Target: a longitudinal speed of sound of 10.962 km/s ± 0.060 km/s, sought among 10 crystals of space group I-42m. Each candidate is a separate PBEsol calculation in the unnamed plane-wave code.

The table below lists the mean nearest-neighbour distance of each candidate, taken from earlier calculations.

| candidate | mean nearest-neighbour distance (Å) |
|---|---|
| CdAu2SiTe4 | 2.631 |
| Cu2AgSbSe4 | 2.433 |
| BeAl2SiN4 | 1.796 |
| ZnAg2SnS4 | 2.391 |
| Mg2AlCuSe4 | 2.447 |
| TlCd2AgSe4 | 2.619 |
| Cu2HgSiSe4 | 2.376 |
| CdAu2GeTe4 | 2.689 |
| Th4As3PTe4 | 3.051 |
| CdAu2SnTe4 | 2.733 |

Earlier work on crystals of space group I-42m suggests that their mean nearest-neighbour distances and longitudinal speeds of sound mostly move in opposite directions, a larger mean nearest-neighbour distance going with a lower longitudinal speed of sound. That guided the selection here.

The search begins with CdAu2SiTe4, whose longitudinal speed of sound comes out at 3.258 km/s.

To bring the value up, a candidate with a smaller mean nearest-neighbour distance is needed. BeAl2SiN4, whose mean nearest-neighbour distance is 1.796 Å, gives 11.004 km/s.

As this is close enough to the target of 10.962 km/s, no further crystals were examined.